# Selecting from crystals of three elements by mean nearest-neighbour distance

Among 8 crystals of three elements, one with a mean nearest-neighbour distance of 2.487 Å, within 0.030 Å, is sought. The mean nearest-neighbour distance is obtained with PBE in VASP 6.6.1, one candidate per run. Each candidate's mean atomic mass is known beforehand and is given in the table below.

| candidate | structure | mean atomic mass (u) |
|---|---|---|
| Si4Ge3Sn | R3m | 56.12 |
| Co6WMo | P-6m2 | 79.17 |
| MnNiTe2 | P-3m1 | 92.21 |
| NbVC2 | R-3m | 41.97 |
| SiGe3O8 | Imm2 | 31.16 |
| CoPtB2 | Amm2 | 68.91 |
| FeCuSi4 | R-3m | 38.62 |
| AlCoAg2 | Heusler | 75.41 |

The choice is guided by earlier results for crystals of three elements: a larger mean nearest-neighbour distance is mostly found where the mean atomic mass is higher.

1. FeCuSi4 is calculated first and gives 2.315 Å.
2. The value falls short of the target, so the search moves to a higher mean atomic mass. Si4Ge3Sn, at 56.12 u, gives 2.426 Å.
3. Fitting a straight line to the last two points gives a target mean atomic mass near 65.74 u. CoPtB2, with 68.91 u, is the nearest candidate left and gives 2.003 Å.
4. For CoPtB2, the result departs from the rule of thumb and moves away from the target. Factors besides mean atomic mass play a role here. The search proceeds. To bring the value up, Co6WMo is calculated next, with a higher mean atomic mass of 79.17 u. It yields 2.496 Å.

The result matches the target of 2.487 Å within the tolerance, so this crystal is the one sought.